**Matching a set net spin moment per atom within crystals of space group Pm-3m**

Among 10 crystals of space group Pm-3m, the search looks for a net spin moment per atom of 1.14 μB, within 0.08 μB. Each candidate receives its own calculation with r2SCAN in VASP 6.6.1.

For each candidate, the mean nearest-neighbour distance is already known from earlier calculations:

| candidate | mean nearest-neighbour distance (Å) |
|---|---|
| TiCr3N4 | 2.0960 |
| CeB6 | 1.8366 |
| Mn3PdN | 2.1658 |
| Ni4N | 2.0013 |
| Ti3VN4 | 2.1124 |
| Sm3InN | 2.7081 |
| Fe3RhN | 2.0801 |
| CdCo3N | 2.0719 |
| HfCr3N4 | 2.1469 |
| AlFe3C | 2.0538 |

Earlier results for crystals of space group Pm-3m show that those with a larger mean nearest-neighbour distance mostly have a larger net spin moment per atom. This guides the choice of candidates.

Ti3VN4 comes first and gives 0.21 μB. That is too low, so the next candidate has a larger mean nearest-neighbour distance: Mn3PdN, with a mean nearest-neighbour distance of 2.1658 Å. It gives 2.28 μB. The last two results, joined by a straight line, point to a mean nearest-neighbour distance of about 2.1364 Å. HfCr3N4 (2.1469 Å) lies nearest and gives 1.10 μB. This crystal is the one the search looks for, so the search stops here.